The objective is to find, among 14 crystals that contain aluminium, a crystal whose net spin moment per atom is 0.219 μB within 0.040 μB. Each candidate is calculated separately with LAK in VASP 6.6.1. The geometries were taken from an earlier relaxation with PBE.

Values of the density of states near the Fermi level from earlier calculations are available for all candidates and are tabulated below.

| candidate | DOS within 0.2 eV of the Fermi level (states/eV per atom) |
|---|---|
| La2AlCo2As (P4mm) | 0.7 |
| AlCo2Ni (P-6m2) | 0.8 |
| TiAl2Pt (Heusler) | 0.4 |
| AlNi6Ru (P4/mmm) | 0.5 |
| MnAlNiAg (P4mm) | 0.6 |
| Al4Co (R-3m) | 0.4 |
| TiAl2Co2 (I4/mmm) | 0.7 |
| Y2AlFeO6 (Fm-3m) | 0.4 |
| AlCoRu (I4mm) | 0.6 |
| AlCo2Cu (P3m1) | 0.5 |
| Mn2AlBi (Pmn2_1) | 0.5 |
| Mn2AlAs (P2_1) | 0.5 |
| Al2CoPt (P4/mmm) | 0.3 |
| Al2Co2Cu (I4/mmm) | 0.5 |

The selection relies on a trend seen in earlier results for crystals that contain aluminium: those with a higher density of states near the Fermi level mostly have a larger net spin moment per atom. The initial candidate is AlNi6Ru, which gives 0.762 μB. Since the result exceeds the target, the next candidate should have a lower density of states near the Fermi level. This is Al2CoPt (0.3 states/eV per atom), which gives 0.240 μB. The search is therefore complete, with this crystal as the result after two runs.